Using MACE-MPA-0 in MACE, I searched 9 crystals of space group R3m for a Debye temperature of 199.67 K, within 20.00 K, one calculation at a time. I started from the known mean atomic mass of each candidate:

```
candidate     mean atomic mass (u)
Mg2ZnCdTe4                   92.10
AlInO3                       37.96
Co2Ni2PtSi10                 47.41
AlGaO3                       28.94
TiGe2SnO6                    40.78
InBSbN                       65.35
KNbO3                        36.00
Hf2Ti2N3                     70.68
BaZrPI                       96.61
```

Earlier results offer a useful hint for crystals of space group R3m. Those with a higher mean atomic mass mostly have a lower Debye temperature, so I chose with that in mind.

The search opens with Hf2Ti2N3, whose Debye temperature turns out to be 475.25 K. The result is above the target, so I picked BaZrPI, whose mean atomic mass is higher at 96.61 u. It gives 197.81 K. So this is the crystal the search was meant to find.